# Searching crystals that contain phosphorus for a given minimum direct gap

For 9 crystals that contain phosphorus I look for a minimum direct gap of 5.14 eV, allowing 0.10 eV. The minimum direct gap is calculated in Quantum ESPRESSO with PBE0, one candidate after another. The structures used here had been relaxed beforehand with PBEsol, not with the method of the calculations themselves. Each candidate's mean atomic mass is given below. These values are known before the search starts.

```json
[
  {"candidate": "Ca3P2 (P-3m1)", "mean atomic mass (u)": 36.44},
  {"candidate": "Al6PN5 (P31m)", "mean atomic mass (u)": 21.91},
  {"candidate": "Mg3PCl3 (Pm-3m)", "mean atomic mass (u)": 30.03},
  {"candidate": "Ca3PCl3 (Pm-3m)", "mean atomic mass (u)": 36.79},
  {"candidate": "BPS4 (I-4)", "mean atomic mass (u)": 28.34},
  {"candidate": "OsP2 (Pnnm)", "mean atomic mass (u)": 84.06},
  {"candidate": "BP (zinc blende)", "mean atomic mass (u)": 20.89},
  {"candidate": "BPO4 (I-4)", "mean atomic mass (u)": 17.63},
  {"candidate": "RuP2 (Pnnm)", "mean atomic mass (u)": 54.34}
]
```

For crystals that contain phosphorus, earlier results show that a smaller minimum direct gap mostly comes with a higher mean atomic mass. This guides my choice among the candidates.

Beginning with Ca3PCl3, I get 3.43 eV. That is too low, so I turn to a crystal with a lower mean atomic mass: Al6PN5, whose mean atomic mass is 21.91 u. It gives 5.10 eV. The search is complete after two runs, since this is the crystal sought.